For InSe (C2/m), we seek the share of In replaced by Al that yields a lattice parameter a of 4.21 Å to within 0.02 Å, by means of rVV10 calculations in the unnamed code. The settings considered here are limited to 0, 25, 50 and 75 %.

A first run is performed at 75 % and gives 3.90 Å.

With the extreme setting yielding an insufficient value in the first run, the remaining candidates all lie on a single side. The subsequent calculation at 25 % returns 4.11 Å.

A linear estimate based on the last two runs places the target near 1 %. The closest setting available is 0 %, which yields 4.21 Å.

As this matches 4.21 Å within the tolerance, the procedure is complete after three runs.

The runs are tabulated below in the order in which they were made.

| share replaced (%) | a (Å) |
|---|---|
| 75 | 3.90 |
| 25 | 4.11 |
| 0 | 4.21 |